This page tracks a search among 11 crystals that contain magnesium. The goal is a Young's modulus of 102.1 GPa, give or take 4.0 GPa. Candidates are calculated one by one with SevenNet-l3i5 in SevenNet 0.13.0.

Earlier calculations give the mean nearest-neighbour distance of each candidate. The table below lists them.

```
candidate     structure  mean nearest-neighbour distance (Å)
Mg4Zr2SiGeN8         P1                               1.9421
Mg4Ta2O9             P3                               1.9507
MgGaHC           P4/mmm                               2.1963
MgZn2CdTe4           Cm                               2.7234
Mg7Te2Se2S3        Imm2                               2.5526
Mg6BiSbAs2         Aem2                               2.7402
Mg2GaInO5      P6_3/mmc                               1.9966
Mg4Hf2SiGeN8         P1                               1.9376
MgZn4S5             R3m                               2.3659
MgZnCdSe3          P3m1                               2.5616
MgZnHg2Te4          I-4                               2.7529
```

For crystals that contain magnesium, earlier results link mean nearest-neighbour distance and Young's modulus. As the mean nearest-neighbour distance rises, the Young's modulus usually falls. The choice follows that link.

1. The first candidate is MgZnCdSe3. Its Young's modulus comes out as 45.4 GPa.
2. The value falls short. Mg2GaInO5 has a smaller mean nearest-neighbour distance, namely 1.9966 Å. We calculate it and get 135.0 GPa.
3. A straight line through the last two points hits the target near a mean nearest-neighbour distance of 2.2041 Å. The best remaining match is MgGaHC, at 2.1963 Å. Its result is 101.7 GPa.

The result is close enough to the target. So this crystal is the one we wanted.